Screening crystals that contain tin by band gap

The question is which of 11 crystals that contain tin has a band gap of 4.04 eV, to within 0.10 eV. The band gap is calculated for one candidate at a time with VASP 6.6.1 at the HSE06 level. The formation energy of every candidate is already known from previous calculations. The values are as follows.

| candidate | structure | formation energy (eV/atom) |
|---|---|---|
| Be2SiSnSb2As2 | P1 | −0.12 |
| ZnSnPbSe3 | P3m1 | −0.48 |
| Li2CdSnS4 | I-42m | −0.95 |
| Ba2ZrSnO6 | P4/mmm | −2.90 |
| SrSnO3 | R-3c | −2.31 |
| ZnBeGeSnP4 | I-4 | −0.26 |
| SnSO | Imma | −0.92 |
| Zn3Sn | Cu3Au type | 0.14 |
| Be2SiSnSb4 | I-4 | 0.00 |
| CdCu2SnSe2S2 | Amm2 | −0.51 |
| ZnSnSb2 | I-42d | −0.12 |

Earlier results for crystals that contain tin show that those with a higher formation energy mostly have a smaller band gap, and this guides the choice of candidate.

The first candidate is ZnSnSb2, whose band gap comes out at 0.50 eV. The value lies below the target, and Ba2ZrSnO6, whose formation energy of −2.90 eV/atom is lower, is tried next. The result is 4.02 eV. The target of 4.04 eV is matched to within the tolerance, and the search among the crystals stops here.